The question is which biaxial strain in the (110) plane gives TlClO4 (F-43m) a minimum direct gap of 5.061 eV, within 0.004 eV. It is answered by calculations with r2SCAN, carried out in GPAW 26.7.0. Before these calculations, the crystal structures were relaxed with PBE. Calculations are available only at the following settings: 0, +0.75, +1.5 and +2.25 %.

The first setting tried is 0 %, and the value there is 5.091 eV. The first run was made at a setting at one end of the range, and its value was too high, so only settings on one side remain. The next run therefore uses +1.5 %, which gives 5.035 eV.

On a straight line through the two latest runs, the target falls at about +0.80 %. At +0.75 %, the nearest setting, the value is 5.062 eV. As this falls within the tolerance, the search is complete.

For reference, the runs described above are tabulated here in the order in which they were performed.

```
strain (%)  minimum direct gap (eV)
0                             5.091
1.5                           5.035
0.75                          5.062
```